# A target density among crystals that contain niobium

Problem: which of 15 crystals that contain niobium has a density of 4.75 g/cm³, within 0.20 g/cm³? The density is calculated with MACE-MPA-0+D3(BJ) in MACE, one candidate at a time.

For each candidate, the mean atomic mass is already available:

```
candidate	structure	mean atomic mass (u)
TiNbI8	C2	115.60
Sr2NbGaO6	Fm-3m	43.39
K2TaNbO6	P4/mmm	44.80
YScNb2O8	P2	37.31
Lu3NbO7	Cmmm	66.35
ScNbSiGeO8	I-4m2	30.55
LiNb2AgO6	R3	39.66
ScTaNbAlO8	Cm	39.48
NbAuSe2O7	Cmcm	50.89
NbCuO3	Cc	40.89
K2TaNbO6	Fm-3m	44.80
Nb2SeS3Br4	Cm	68.06
NbTlC2	P6_3mc	80.33
Na2TaNbO6	C2	41.58
Nb2O5	I4/mmm	37.97
```

For crystals that contain niobium, earlier results indicate that the density is mostly higher where the mean atomic mass is higher. The choice of candidates follows this trend. For Nb2O5, the first candidate, the calculated density is 3.27 g/cm³. The value is below the target. The next candidate, Nb2SeS3Br4, has a higher mean atomic mass of 68.06 u and yields 4.76 g/cm³. The result is within the tolerance, so this is the crystal that was looked for.